We set out to find which of 13 crystals of space group P-4m2 that contain phosphorus has a lattice parameter a of 4.043 Å, within 0.030 Å, calculating the lattice parameter a with PBE in GPAW for one candidate at a time.

For each candidate we already had the mean atomic mass, as shown in the following table.

```
candidate,mean atomic mass (u)
B2SbP,43.59
AlIn3P4,61.92
GaAlP2,39.66
Nb4Pt3P8,80.31
Sb2AsP,87.35
Li2FeCoP2,31.77
Al2Ga2As3P,56.14
Ga2SbP,73.05
Li2MnCoP2,31.62
B2PN,16.65
AlInP2,50.94
Al2AsP,39.96
In2SbP,95.59
```

Since earlier work on crystals of space group P-4m2 that contain phosphorus found that a higher mean atomic mass usually accompanies a larger lattice parameter a, the candidates were chosen with this in mind.

The first candidate was In2SbP, whose lattice parameter a came out as 4.436 Å. With the value above the target, we moved to Ga2SbP, whose mean atomic mass of 73.05 u is lower, and found 4.154 Å. From a linear estimate based on the last two results we expected the target near a mean atomic mass of 64.18 u, so we took AlIn3P4, the closest remaining candidate at 61.92 u, and obtained 4.126 Å. Following a straight line through the previous two results, we looked for a mean atomic mass near 28.93 u. The best match left was Li2MnCoP2, with 31.62 u, and it gave 3.710 Å. A straight line through the last two results puts the target at a mean atomic mass of about 55.87 u. Of the remaining candidates, Al2Ga2As3P comes nearest with 56.14 u, and it gave 4.032 Å. That matches the target of 4.043 Å, and the search was complete.